Here the goal is a volume per atom of 26.232 Å³ for CaMg2Sb2 (P-3m1), to within 0.030 Å³, by adjusting the biaxial strain in the (0001) plane. I did the calculations with PET-OMAD-S+D3(BJ) in UPET 0.3.1. For this I'm restricted to runs at -0.5, 0, +0.5 and +1 %.

I started at +0.5 % and got 26.492 Å³.

The current value is too high. I went to 0 % because stretching a crystal usually gives it more volume, and that run returned 26.325 Å³.

Linearly, the last two runs point to about −0.28 %. I used −0.5 %, the nearest available setting, which comes out at 26.155 Å³.

The target of 26.232 Å³ lies between the results for −0.5 % and 0 %, which are neighbouring settings, but neither result is within the tolerance. The closer one is −0.5 %, with 26.155 Å³. A straight line between the two results reaches the target at about −0.27 %.